# Searching crystals of three elements for a target volume per atom

The target is a volume per atom of 12.90 Å³, within 0.90 Å³. The candidates are 14 crystals of three elements. Each is calculated in turn with PET-OMat-S+D3(BJ) in UPET 0.3.1. For every candidate, the mean atomic mass is already known. It is listed below.

```json
[
  {"candidate": "InB6N7", "structure": "Fmm2", "mean atomic mass (u)": 19.8},
  {"candidate": "GaCuSe2", "structure": "I-42d", "mean atomic mass (u)": 72.8},
  {"candidate": "ScAlN2", "structure": "C2", "mean atomic mass (u)": 25.0},
  {"candidate": "Al2AsP", "structure": "Pm", "mean atomic mass (u)": 40.0},
  {"candidate": "HfGe2N4", "structure": "spinel", "mean atomic mass (u)": 54.3},
  {"candidate": "Ta2Br5Cl3", "structure": "Cm", "mean atomic mass (u)": 86.8},
  {"candidate": "AgAuF4", "structure": "I4/mcm", "mean atomic mass (u)": 63.5},
  {"candidate": "Ti3SiO8", "structure": "R-3", "mean atomic mass (u)": 25.0},
  {"candidate": "WTeSe", "structure": "Pm", "mean atomic mass (u)": 130.1},
  {"candidate": "Li5PH2", "structure": "P4/mmm", "mean atomic mass (u)": 8.5},
  {"candidate": "Cd4Te3Se", "structure": "R3m", "mean atomic mass (u)": 113.9},
  {"candidate": "B4PN3", "structure": "P-6m2", "mean atomic mass (u)": 14.5},
  {"candidate": "CsPt2Te3", "structure": "R-3m", "mean atomic mass (u)": 151.0},
  {"candidate": "InAlN2", "structure": "Cm", "mean atomic mass (u)": 42.5}
]
```

We limit the rule to crystals of three elements. For these, earlier results show that a higher mean atomic mass mostly means a larger volume per atom. The next candidate is chosen accordingly. The first calculation is for Cd4Te3Se. It yields 33.14 Å³. This is too high. So a crystal with a lower mean atomic mass comes next. That is Li5PH2, with a mean atomic mass of 8.5 u. It gives 12.33 Å³. That is the crystal we wanted. The search took two runs.